This brief looks for the biaxial strain in the (0001) plane at which SiC (R3m) has a band gap of 2.474 eV, to within 0.010 eV. The calculations use mBJ and are run with VASP. All geometries had been relaxed with PBEsol prior to the calculations reported here. For reference, the available settings are 0, +1, +2 and +3 %, and no others.

We begin at +1 %, which gives 2.631 eV. With the value too high and only one point so far, we add a run at +2 %, which gives 2.554 eV. A linear estimate from the last two runs puts the target near +3.0 %. The closest setting that can be used is +3 %, and it gives 2.480 eV. The value is now close enough to 2.474 eV, and the search ends after three runs.

For reference, the runs above are collected below in the order they were made.

\begin{tabular}{lr}
\hline
strain (\%) & band gap (eV) \\
\hline
1 & 2.631 \\
2 & 2.554 \\
3 & 2.480 \\
\hline
\end{tabular}